The task is to find, among 11 crystals of space group P4/mmm, a crystal whose Debye temperature is 454 K to within 9 K. Each candidate is calculated in turn with PET-OMat-S, using UPET. The following table shows the mean nearest-neighbour distance for each candidate, as obtained in earlier calculations.

| candidate | mean nearest-neighbour distance (Å) |
|---|---|
| Sr2MnCrO6 | 2.0890 |
| AlCu2W | 2.5726 |
| Al4CuRu | 2.5227 |
| Ti2TaRu3 | 2.6847 |
| Sr2VSbO6 | 2.1560 |
| FeCo2Ni | 2.4928 |
| Cu7Ir | 2.5607 |
| MnFe6Co | 2.4489 |
| SnPb3Te2S2 | 3.1219 |
| Al5Ni3Cu2 | 2.5105 |
| HfTiB2 | 2.3422 |

Since earlier results for crystals of space group P4/mmm show that those with a larger mean nearest-neighbour distance mostly have a lower Debye temperature, we let the mean nearest-neighbour distance guide our choice.

We begin the search with AlCu2W, obtaining a Debye temperature of 393 K. That falls short of the target, so we move to MnFe6Co, which has a smaller mean nearest-neighbour distance of 2.4489 Å. The calculation gives 474 K. From the last two results, a linear estimate gives a mean nearest-neighbour distance of roughly 2.4794 Å. Among the candidates left, FeCo2Ni is nearest with 2.4928 Å. The result is 459 K. This crystal is therefore the one we were looking for, and the search ends here.